# A screen of crystals that contain titanium by density

Among 9 crystals that contain titanium, one was sought with a density of 7.0 g/cm³, within 0.2 g/cm³. The PET-MAD-S 1.6 calculations, run in UPET, took one candidate at a time. The known mean atomic mass of the candidates is shown in the following table.

<table>
<tr><th>candidate</th><th>structure</th><th>mean atomic mass (u)</th></tr>
<tr><td>ZrTiNbN3</td><td>I4mm</td><td>46</td></tr>
<tr><td>TiPtGe2</td><td>Pmn2_1</td><td>97</td></tr>
<tr><td>Ti3C2</td><td>P6_3/mmc</td><td>34</td></tr>
<tr><td>ZrTi3Si2Ge2</td><td>Pmmm</td><td>55</td></tr>
<tr><td>TiWN</td><td>P31m</td><td>82</td></tr>
<tr><td>Ti3NbSi4</td><td>Pmmm</td><td>44</td></tr>
<tr><td>Ti6AlSiC4</td><td>P-6m2</td><td>33</td></tr>
<tr><td>TiCoSb</td><td>half-Heusler</td><td>76</td></tr>
<tr><td>HfTi3O8</td><td>I-42m</td><td>38</td></tr>
</table>

For crystals that contain titanium, earlier results suggested that a higher mean atomic mass usually meant a higher density, so the search followed that lead.

HfTi3O8 was calculated first. Its density came to 6.1 g/cm³.

Since the value was below the target, ZrTiNbN3 was tried next, with a higher mean atomic mass of 46 u. The result was 6.9 g/cm³.

With that result, the search had found its crystal after two runs.